**Matching a required maximum zone-centre phonon frequency without LO shift within crystals of four elements**

Objective: identify which of 17 crystals of four elements has a maximum zone-centre phonon frequency without LO shift of 259 cm⁻¹, within 20 cm⁻¹. The maximum zone-centre phonon frequency without LO shift is calculated with SevenNet-l3i5 in SevenNet 0.13.0, one candidate at a time.

For each candidate, mean nearest-neighbour distance is already available from earlier calculations:

```
candidate     structure  mean nearest-neighbour distance (Å)
InTlTeSe           Ima2                               2.9356
Co3Pd2Si3Ge2       Cmmm                               2.3715
Ba2NbInO6        P4/mmm                               2.2152
TiAlPtW            P4mm                               2.6879
Ba3Hf3Al2As2      P-4m2                               2.9164
CoNiPt2Si4           Pm                               2.3266
AlRuBi2O6        P4/mmm                               2.0763
SrFePb2S6         I-42m                               2.5082
Cd4Hg2TeSe5        P3m1                               2.7102
LaLuSO2            P3m1                               2.2340
ZrTiNb2N4          P4mm                               2.1697
MgZrZnRu          F-43m                               2.8102
LiAlSn2O6            R3                               1.9877
Ba2ClOF            Cmme                               2.7353
MnAl4NiRu2         Cmmm                               2.5603
TaNbAg2O6            R3                               2.0418
Sc2SnPbO6           R-3                               2.1151
```

For crystals of four elements, earlier results show that those with a larger mean nearest-neighbour distance mostly have a lower maximum zone-centre phonon frequency without LO shift. The next candidate is chosen on this basis.

1. First run: MnAl4NiRu2, giving 369 cm⁻¹.
2. To bring the value down, a crystal with a larger mean nearest-neighbour distance is taken: Ba2ClOF, at 2.7353 Å. Its result is 431 cm⁻¹.
3. Contrary to expectation, the result for Ba2ClOF moved away from the target. This shows that the mean nearest-neighbour distance does not account for everything. The search continues from here. Since the value exceeds the target, InTlTeSe is chosen next for its larger mean nearest-neighbour distance of 2.9356 Å. Result: 192 cm⁻¹.
4. Joining the last two results by a straight line gives a mean nearest-neighbour distance of roughly 2.8794 Å for the target. The closest candidate left is Ba3Hf3Al2As2, with 2.9164 Å. It gives 267 cm⁻¹.

This crystal is the one sought. The search is complete.